# Films that contain titanium: finding a match for a target density of states near the Fermi level

Which of these 10 films that contain titanium has a density of states near the Fermi level of 1.105 states/eV per atom, within 0.030 states/eV per atom? We find out by calculating density of states near the Fermi level for one candidate after another with PBE in the unnamed code. Let's start from what we have: the mean nearest-neighbour distance of every candidate, known from earlier calculations.

```
candidate         crystal structure    film  mean nearest-neighbour distance (Å)
TiFeB2(100)                  Pmn2_1   6.0 Å                               1.9620
ZrTiC2(110)                  P4/mmm  20.5 Å                               2.2287
TiAl(110)                    P4/mmm  12.0 Å                               2.7985
TiNb3C2N2(11-20)              P-6m2   7.6 Å                               2.0886
Ti2SiGe(010)                   C2/m   3.7 Å                               2.6262
Ti3CoPd2Ge3(010)               Amm2  22.9 Å                               2.5038
TiCu(101)                    P4/nmm  11.1 Å                               2.5826
HfTi3CN3(11-20)                 R3m   4.6 Å                               2.0688
TiTaSi4(110)                   C2/m  10.3 Å                               2.4866
Ti6CN5(001)                    Cmmm  19.2 Å                               2.0951
```

Earlier results for films that contain titanium show that those with a larger mean nearest-neighbour distance mostly have a higher density of states near the Fermi level. We can use that to guide the choice.

1. We begin with Ti6CN5(001) and get a density of states near the Fermi level of 0.384 states/eV per atom.
2. This is too low. A crystal with a larger mean nearest-neighbour distance is next. This is Ti2SiGe(010), with a mean nearest-neighbour distance of 2.6262 Å. It gives 1.580 states/eV per atom.
3. A straight line through the last two results puts the target at a mean nearest-neighbour distance of about 2.4153 Å. The closest remaining candidate is TiTaSi4(110), at 2.4866 Å, and it gives 0.491 states/eV per atom.
4. The linear estimate from the last two results says mean nearest-neighbour distance should be about 2.5653 Å. We take TiCu(101), with 2.5826 Å, the closest left, and get 0.900 states/eV per atom.

If you put the results so far next to the rule that guided the search, the window for mean nearest-neighbour distance is 2.5826 Å to 2.6262 Å. That's where the crystal we're after should be. The trouble is that none of the remaining candidates lands there. Our nearest result is for TiCu(101): 0.900 states/eV per atom.